The task is to identify, among 13 crystals that contain sodium, a crystal whose band gap equals 2.70 eV within 0.30 eV. Calculations are performed with LDA in VASP 6.6.1 for one candidate at a time. For each candidate, the volume per atom is already known from previous calculations, as the table shows.

```
candidate            volume per atom (Å³)
NaCl (rock salt)                     20.5
NaHF2 (R-3m)                         10.9
Na2Au (I4/mcm)                       23.1
NaAg (rock salt)                     24.0
NaAl (CsCl type)                     21.8
Na3Hg (I4/mmm)                       25.2
NaH (rock salt)                      12.9
Na3Lu (Cu3Au type)                   30.7
NaF (rock salt)                      11.4
Na2S (antifluorite)                  21.7
K3Na (Fm-3m)                         55.0
Na3HSe (Pm-3m)                       17.1
NaH (CsCl type)                      11.9
```

Earlier results for crystals that contain sodium show that those with a larger volume per atom mostly have a smaller band gap, and this guides the choice of the next candidate. The first candidate is NaAl, for which the band gap comes out as 0.00 eV. The result is below the target, so we continue with NaHF2, a candidate with a smaller volume per atom (10.9 Å³), and obtain 6.87 eV. From the last two results on a straight line, the target lies at about 17.5 Å³ in volume per atom. The run on Na3HSe (17.1 Å³) gives 2.90 eV. This crystal thus meets the target within the tolerance, which concludes the search after three runs.